Goal: a minimum direct gap of 2.0 eV, within 0.1 eV, among 11 crystals that contain indium. One candidate per run, calculated with HSE06@PBE in GPAW. The structures were relaxed beforehand with PBEsol.

The following table gives the mean atomic mass of every candidate, known in advance.

| candidate | mean atomic mass (u) |
|---|---|
| NaInI2O6 (Pc) | 48.76 |
| GaIn2As2P (P-4m2) | 80.03 |
| Ga7InP8 (P3m1) | 53.17 |
| GaIn2AsP2 (I-4m2) | 72.71 |
| InAlN2 (P-4m2) | 42.45 |
| In2Ge2O7 (C2/m) | 44.26 |
| InSbOF5 (C2/m) | 43.45 |
| Sr2NbInO6 (P4/mmm) | 47.90 |
| In4N3Cl3 (Cm) | 60.77 |
| Al2GaInO6 (P-6m2) | 33.45 |
| Al5InSb6 (C222) | 81.69 |

Within crystals that contain indium, candidates with a higher mean atomic mass have mostly shown a smaller minimum direct gap in earlier results, which directs the selection. Run 1: Sr2NbInO6, giving 3.8 eV. The result lies above the target, so the search moves to a higher mean atomic mass. GaIn2As2P, at 80.03 u, gives 0.8 eV. Linear estimate: mean atomic mass of about 67.18 u. Nearest remaining candidate: GaIn2AsP2 (72.71 u), giving 1.1 eV. The linear estimate from the last two results is a mean atomic mass of about 50.75 u. The closest candidate left is NaInI2O6, at 48.76 u, which gives 2.0 eV. The crystal therefore meets the target 2.0 eV, which completes the search.